**Matching a required band gap within a set of crystals of space group C2/m that contain tellurium**

Among 13 crystals of space group C2/m that contain tellurium, we look for one whose band gap is 0.211 eV, to within 0.050 eV. Each candidate is calculated in turn with PBE, using CP2K.

For each candidate, the volume per atom is already known from previous calculations, and the table below gathers them.

| candidate | volume per atom (Å³) |
|---|---|
| IrTe2 | 25.31 |
| Bi4TeSeO4 | 20.39 |
| CdPb5Te6 | 34.35 |
| Cd5HgTe6 | 30.64 |
| Pb2TeS | 31.19 |
| K2LaLuTe4 | 37.65 |
| Pb4TeSe2S | 30.68 |
| Pb4Te2SeS | 31.80 |
| GeSnTe2 | 30.65 |
| Ge3Sn2Te5 | 29.59 |
| InCuTe2 | 25.86 |
| MgZn2Cd2Te5 | 26.96 |
| RbKLa2Te4 | 40.99 |

The choice is guided by what earlier results show for crystals of space group C2/m that contain tellurium: a larger volume per atom usually comes with a larger band gap.

1. The first candidate is IrTe2, whose band gap comes out as 0.000 eV.
2. Since the value is too low, the next candidate is MgZn2Cd2Te5, with a larger volume per atom of 26.96 Å³. Its result is 0.000 eV.
3. Too low. Following the rule of thumb, we choose Ge3Sn2Te5, whose volume per atom of 29.59 Å³ is larger, and find 0.202 eV.

The result meets the target of 0.211 eV within the tolerance, and this crystal is the one sought.